## Screening crystals of space group P-3m1 for a target refractive index

Question: which of 9 crystals of space group P-3m1 has a refractive index of 1.59, within 0.03? The refractive index is calculated for one candidate at a time with PBEsol in VASP 6.6.1.

For each candidate, the minimum direct gap is already known from earlier calculations:

```
candidate   minimum direct gap (eV)
Ba2MgS3                       2.311
Cs3BrCl2                      4.547
MgBe2N2                       5.045
Ba3ZrTi2O9                    2.253
KTlBr2                        3.059
Ce2SnO6                       1.705
Cs3P2Cl9                      2.013
Y2InN3                        1.919
BaSr2Ti3O9                    2.046
```

Within crystals of space group P-3m1, the minimum direct gap and the refractive index have tended to move in opposite directions: those with a larger minimum direct gap mostly have a lower refractive index. This informs the choice.

Run 1: Ba2MgS3, with 2.36. Next, Cs3BrCl2, picked for its larger minimum direct gap of 4.547 eV because the last value was too high. It returns 1.60. That matches the target of 1.59, and the search ends after two runs.